# Screening crystals of three elements for a target maximum zone-centre phonon frequency without LO shift

The search covers 10 crystals of three elements, with the goal of a maximum zone-centre phonon frequency without LO shift of 226 cm⁻¹ within 20 cm⁻¹. One candidate at a time is calculated with PET-OMat-S, run in UPET 0.3.1.

The volume per atom of each candidate is already known from earlier calculations and is listed in the table below.

<table>
<tr><th>candidate</th><th>structure</th><th>volume per atom (Å³)</th></tr>
<tr><td>VCo2N3</td><td>P-3m1</td><td>8.3</td></tr>
<tr><td>TaNbSe5</td><td>Amm2</td><td>29.0</td></tr>
<tr><td>HfNbN</td><td>P4/nmm</td><td>14.2</td></tr>
<tr><td>CeCoRu</td><td>Imma</td><td>16.4</td></tr>
<tr><td>Mg3InC</td><td>Pm-3m</td><td>18.2</td></tr>
<tr><td>Re2MoO9</td><td>P4/mmm</td><td>13.7</td></tr>
<tr><td>Ga2InSb3</td><td>P6_3mc</td><td>32.2</td></tr>
<tr><td>InAg2Au</td><td>Heusler</td><td>18.9</td></tr>
<tr><td>Ta2SiGe3</td><td>Amm2</td><td>16.1</td></tr>
<tr><td>Ti4CN3</td><td>I4/mmm</td><td>9.8</td></tr>
</table>

Earlier results for crystals of three elements show that those with a larger volume per atom mostly have a lower maximum zone-centre phonon frequency without LO shift. This trend guides the choice of the next candidate. We begin with Ti4CN3, for which the calculation gives 649 cm⁻¹. The result lies above the target, so the next choice is TaNbSe5, with a larger volume per atom of 29.0 Å³. This gives 238 cm⁻¹. This crystal is therefore the one that was looked for, and the search ends here.